**Locating the biaxial strain in the (0001) plane at which TiNb3Al2C2 (P-3m1) reaches a target density**

Using PBE in VASP, we look for the biaxial strain in the (0001) plane at which the density of TiNb3Al2C2 (P-3m1) equals 5.89 g/cm³ to within 0.01 g/cm³. For this question the available settings are -2, -1, 0, +1 and +2 %. Intermediate values cannot be run.

At 0 %, the first calculation gives 5.81 g/cm³. The result so far is too low, and stretching a crystal usually lowers its density. On that basis the search continues with -2 %, which returns 5.96 g/cm³.

A linear estimate from the last two runs puts the target near -1.1 %. We run at -1 %, the closest setting available, and get 5.89 g/cm³. The result lies within the tolerance, which completes the search after three runs.